## Density of VCoSi (half-Heusler) as a function of biaxial strain in the (001) plane

For VCoSi (half-Heusler), which biaxial strain in the (001) plane gives a density of 5.69 g/cm³? Within 0.01 g/cm³ is close enough. Calculations with PET-OMat-S in UPET will tell. Only a fixed set of settings is allowed: 0, +1, +2 and +3 %.

Run one, at 0 %, returns 5.75 g/cm³. So far the value is too high. Since stretching a crystal usually lowers its density, the search moves to +1 %. The result is 5.68 g/cm³. The result falls within the tolerance. No further runs are needed. Between the runs, interpolation gives about +0.86 % for exactly 5.69 g/cm³.